## Adjusting the thickness of a film with (001) faces to reach a set ionisation energy in Ta2ZnO6 (P4_2/mnm)

The aim was to find the thickness of a film with (001) faces for which Ta2ZnO6 (P4_2/mnm) has an ionisation energy of 7.76 eV, to a tolerance of 0.05 eV. Calculations were carried out with PBEsol in Quantum ESPRESSO 7.5. Runs are available at 4.6, 9.2, 13.7 and 18.3 Å and at no other settings.

The search started at 4.6 Å, where the value obtained was 8.15 eV. An extreme setting was used for the first run, and its value exceeded the target. The remaining candidates therefore all lay to one side of it. Moving to 9.2 Å gave 7.79 eV. With this value inside the tolerance, the search was concluded.